The target is a lattice parameter c of 11.6712 Å for AlIn3Cu4O8 (P2/m), with a tolerance of 0.0030 Å. The setting varied is the pressure. Each run uses r2SCAN in VASP. Calculations are available only at 0, 2, 4 and 6 GPa.

A first calculation at 4 GPa yields 11.6351 Å. A result that is too low calls for a change of setting. The change is chosen because pressure usually shortens the lattice parameters. 2 GPa is taken next. It yields 11.6527 Å. A straight line through the last two runs reaches the target at about -0.1 GPa. The nearest available setting is 0 GPa. It gives 11.6720 Å. The target of 11.6712 Å is met at 0 GPa, with 11.6720 Å. In total, three runs were needed.

The following table repeats the runs from the text. Their order matches the order in which they were made.

| pressure (GPa) | c (Å) |
|---|---|
| 4 | 11.6351 |
| 2 | 11.6527 |
| 0 | 11.6720 |